Here we look for a pressure that brings the c-axis Drude plasma energy of In (I4/mmm) to 11.721 eV. The tolerance is 0.090 eV. The runs use PBE in Quantum ESPRESSO. Pick from 0, 2, 4 and 8 GPa. Those are the only settings we can run.

We start at 0 GPa. The result is 9.876 eV. Since the first setting was at the end of the list and gave a value that is too low, the remaining settings all lie on one side. We take 2 GPa. The result is 10.230 eV. The last step helped but did not reach the target. We go further, to 4 GPa. It gives 10.493 eV.

The value moved toward the target, but not all the way. The next setting is 8 GPa, further on. There we get 11.737 eV. That is within the tolerance, so the search stops here. To hit exactly 11.721 eV, interpolation between the runs suggests about 7.95 GPa.